### Finding a crystal with a given effective electron mass among crystals of space group P2_1/m

We look for a crystal with an effective electron mass of 1.026 mₑ, within 0.030 mₑ, among 11 crystals of space group P2_1/m. Each candidate is calculated separately with r2SCAN, using VASP 6.6.1. For each candidate, the minimum direct gap has been computed before. The following table lists these values.

| candidate | minimum direct gap (eV) |
|---|---|
| MgMnO2 | 2.42 |
| Sc3GaN4 | 0.94 |
| HfTiSe4 | 0.62 |
| KLaSiS4 | 3.14 |
| Si2SnN4 | 2.84 |
| SrSO3 | 4.99 |
| Ag2CO3 | 1.53 |
| Si5Sn | 0.50 |
| Si2PbN4 | 1.34 |
| Th2BrN2Cl | 3.16 |
| Si2GeN4 | 4.35 |

Among crystals of space group P2_1/m, a larger minimum direct gap has mostly gone together with a larger effective electron mass in earlier results, and the search uses this as a guide.

The first calculation, for Sc3GaN4, yields an effective electron mass of 0.358 mₑ. To raise the value toward the target, we move to a larger minimum direct gap with Th2BrN2Cl, whose minimum direct gap is 3.16 eV. Its result is 0.710 mₑ. As the result falls short of the target, we turn to a crystal with a larger minimum direct gap, namely Si2GeN4 (4.35 eV), which yields 0.419 mₑ. The calculation for Si2GeN4 did not follow the rule of thumb, as its result lies further from the target. The minimum direct gap is thus only a rough guide, and the search proceeds. As the result falls short of the target, we turn to a crystal with a larger minimum direct gap, namely SrSO3 (4.99 eV), which yields 1.018 mₑ. This crystal is therefore the one that was looked for, and the search ends here.